Let's find, for CaTiO3 (I4/mcm), the strain along [110] under uniaxial stress at which the volume per atom is 11.218 Å³, allowing 0.010 Å³ either way. The calculations are done with r2SCAN in VASP. Before guessing, remember that the setting can only be -3, -2, -1 and 0 %, because those are the runs we are able to do.

Starting with 0 %, the result is 11.247 Å³. So far the result is too high. We know that stretching a crystal usually gives it more volume. That points us to -1 %, which comes out at 11.180 Å³. Neither -1 % nor 0 % gets within the tolerance, even though 11.218 Å³ lies between their results and they are neighbouring settings. So no setting fits. 0 % is the nearer one at 11.247 Å³, and a straight-line estimate gives about -0.4 %.